For LiGaS2 (I-42d), we search for the share of S replaced by Se that yields a density of 3.79 g/cm³ within 0.06 g/cm³, running HISS+SOC calculations in the unnamed plane-wave code. Runs are available at 0, 25, 50, 75 and 100 % and at no other settings.

The first run, at 25 %, gives 3.33 g/cm³. This is too low, and a single run does not show which way to go, so a second run follows at 50 %. It gives 3.66 g/cm³. The last step goes the right way but not far enough, so the next run moves further, to 75 %, and gives 3.96 g/cm³. The target of 3.79 g/cm³ falls between the results for 50 % and 75 %, and no setting lies between these two. Neither result is within the tolerance. The best available choice is 50 %, with 3.66 g/cm³, while a straight line between the two results reaches the target at about 61 %.